Which of these 11 crystals that contain sulfur has a mean nearest-neighbour distance of 2.4263 Å, within 0.0200 Å? I answered this with rev-vdW-DF2 calculations in VASP, one candidate after another. Each candidate is listed with its mean atomic mass, known beforehand.

```
candidate        mean atomic mass (u)
Mo3SnS8 (P-6m2)                 55.25
GeSn3Se4S4 (P1)                 72.74
Sb2AsS2 (C2/m)                  76.51
HfSeS (P6_3mc)                  96.51
ScGeSbS4 (R3m)                  52.51
Ti2WMoS8 (Pm)                   52.67
FeS (NiAs type)                 43.95
GePbCS (P3m1)                   80.98
TaMoTe3S (P3m1)                115.29
CrPS4 (C2/m)                    35.20
InS (P-6m2)                     73.44
```

The choice is guided by earlier results for crystals that contain sulfur, where a higher mean atomic mass has mostly come with a larger mean nearest-neighbour distance.

1. I start with Sb2AsS2, which gives 2.5013 Å.
2. The result is too high. Next is GeSn3Se4S4, whose mean atomic mass is lower at 72.74 u, and it gives 2.4131 Å.

I stopped here, since this crystal fits the target of 2.4263 Å.